At what biaxial strain in its plane does WMoO6 (single layer) have a band gap of 1.73 eV, within 0.02 eV? This is determined by calculation, using r2SCAN in VASP 6.6.1. Only the settings -1, 0, +1 and +2 % are available for calculation.

We began at 0 %, which gives 1.57 eV. The value is below the target. With only one point the direction is unknown, so we tried -1 %, which gives 1.42 eV.

On a linear estimate the target lies at roughly +1.1 %, so the next run was at +1 %. It gives 1.74 eV. The value falls within tolerance, which concludes the search after three runs.